Which of 10 films with (001) faces has an ionisation energy of 8.0 eV, within 0.2 eV? We calculate the ionisation energy for one candidate at a time, with HSE06 in the unnamed plane-wave code.

We already know the band gap of every candidate from earlier calculations. Here they are.

```
candidate       crystal structure    film  band gap (eV)
LaAs2(001)                 P2_1/c  15.2 Å           0.59
Ba2SrS3(001)                 Immm  13.2 Å           3.01
Ba2CuP2O8(001)               C2/m  13.2 Å           3.64
Mg4VO5(001)                  I4/m   8.5 Å           1.58
Bi2SO2(001)                  Pnnm   7.6 Å           2.48
Li2O(001)                    Pnma  14.6 Å           3.91
ZnMoO4(001)                  P2/c   7.3 Å           3.85
SiO2(001)                  rutile   9.4 Å           4.52
ZnGeO3(001)                  Pnma   5.0 Å           3.26
Ag2SeO4(001)                 Fddd   6.3 Å           3.12
```

The choice follows a trend from earlier results for films with (001) faces: a larger band gap mostly comes with a higher ionisation energy.

We start with Ba2SrS3(001). The result is 4.3 eV. Too low. SiO2(001) has a larger band gap, 4.52 eV. Its result is 7.9 eV. This is the crystal we are looking for, so the search ends.